Calculations with r2SCAN+D3(BJ) in the unnamed plane-wave code were used to establish the biaxial strain in the (001) plane at which CuBSe2 (I-42d) attained a mean nearest-neighbour distance of 2.1561 Å, with a tolerance of 0.0006 Å. The grid of settings comprised 0, +0.5, +1 and +1.5 % only.

A first calculation was made at +0.5 % and gave 2.1548 Å. Because stretching a crystal usually moves its atoms apart, and the result up to that point was too low, +1.5 % was chosen next. It gave 2.1611 Å. The target lay between the results at +0.5 % and +1.5 %, so the next run was made at +1 %, between them. It gave 2.1580 Å. Between +0.5 % and +1 %, two adjacent settings, the results enclosed the target of 2.1561 Å, but neither came within the tolerance. The closer of the two was +0.5 %, which gave 2.1548 Å. By linear interpolation, the target would be reached at about +0.70 %.

Each calculation reported in this section appears in the table below, in the order in which it was run.

| strain (%) | mean nearest-neighbour distance (Å) |
|---|---|
| 0.5 | 2.1548 |
| 1.5 | 2.1611 |
| 1 | 2.1580 |